Problem: find the share of N replaced by C for which the lattice parameter c of ZrHf5N6 (C2/m) is 5.55 Å, within 0.01 Å. Method: calculations with PBEsol, carried out in SIESTA. Runs are possible at 0, 33.3, 50, 83.3 and 100 % and at no other setting.

The first run, at 50 %, gives 5.59 Å. Too high so far. To learn which way the value moves, we make a second run at 33.3 %, which gives 5.58 Å. Since the last step helped but fell short, the next run goes further, to 0 %, and gives 5.53 Å. The closest result is the one for 0 %, at 5.53 Å, but it is still outside the tolerance. The target of 5.55 Å lies between the results for the neighbouring settings 0 % and 33.3 %, and a straight line between those two results reaches it at about 13 %.

For reference, all runs from this solution are collected here in the order they were carried out.

```
share replaced (%),c (Å)
50,5.59
33.3,5.58
0,5.53
```